At which thickness of a film with (001) faces does NiSi (Pmmn) have a work function of 4.656 eV? A deviation of up to 0.010 eV is accepted. The search uses r2SCAN calculations run in VASP. The geometries come from a prior relaxation with PBEsol. The set of accessible settings is limited to 4.7, 9.4, 14 and 18.7 Å.

A first run at 9.4 Å gives 4.636 eV. This is below the target. A second point is needed to see the trend. It is taken at 18.7 Å and gives 4.663 eV. This matches the target of 4.656 eV closely enough. The search ends.